Here's a search through 12 crystals that contain sulfur for a minimum optical phonon frequency of 100.3 cm⁻¹ (tolerance 4.0 cm⁻¹). Each minimum optical phonon frequency is an r2SCAN calculation in VASP, done one candidate at a time.

These are the candidates, along with their mean atomic mass, which is already known:

```
candidate        mean atomic mass (u)
K2GaInS4 (I-4)                     49
GeSnTeS (R3m)                      88
CdHgS2 (R3m)                       94
Cd3SeS2 (P3m1)                     80
ZrSiS (P4/nmm)                     50
BaS2 (Immm)                        67
Mg2SeS (I-42d)                     40
NbCu3S4 (P-43m)                    51
KLuS2 (R-3m)                       70
Be2SeS (I-42d)                     32
Cd4TeS3 (P-4m2)                    84
PdS (NiAs type)                    69
```

Looking at earlier results for crystals that contain sulfur, those with a higher mean atomic mass tend to have a lower minimum optical phonon frequency. I used that to pick candidates. The first candidate is ZrSiS, and its minimum optical phonon frequency comes out at 130.9 cm⁻¹. Too high. Moving to a higher mean atomic mass, the next candidate is PdS (69 u), which gives 86.3 cm⁻¹. Going by a straight line through the last two results, the target sits at roughly 63 u in mean atomic mass. Next is BaS2 (67 u), the closest match left, at 97.1 cm⁻¹. It's within the tolerance, so this is the one. Total: three runs.